We want to find the biaxial strain in the (0001) plane at which Ti2ZnGeO6 (R3) has a minimum direct gap of 1.76 eV, allowing 0.01 eV either way. Each run is a calculation with PBE in the unnamed code. Runs are available at -3, -2, -1 and 0 % and at no other settings.

Starting at 0 %, the calculation returns 1.99 eV. The value from the first run, made at the end of the range, is too high. The remaining settings all lie on one side, so -2 % comes next. It yields 1.83 eV.

From a linear estimate through the last two runs we get about -2.9 %, so we run at the nearest available setting, -3 %. It gives 1.76 eV. This lies within the tolerance, so we are done.

To close this part, the following table gathers all the runs in the order they were carried out.

```
strain (%)  minimum direct gap (eV)
0                              1.99
-2                             1.83
-3                             1.76
```